The aim is to find the strain along [11-20] under uniaxial stress at which Bi5Sb3 (R3m) has a mean nearest-neighbour distance of 3.0328 Å, within 0.0007 Å. The runs were made with PBE in the unnamed code. Calculations can be run only at the settings -1.6, -0.8, 0, +0.8 and +1.6 %, so the answer has to be taken from among these values.

A first run is made at +0.8 %. It gives 3.0390 Å.

Here the value is too high, and stretching a crystal usually moves its atoms apart. This points to 0 % as the next setting, which yields 3.0366 Å.

A straight line through the last two runs reaches the target at about -1.27 %. The nearest available setting is -1.6 %, which gives 3.0259 Å.

Drawing a straight line through the two latest points puts the target at roughly -0.57 %. At -0.8 %, the nearest available setting, the result is 3.0324 Å.

This meets the target of 3.0328 Å within the tolerance, and no further runs are needed.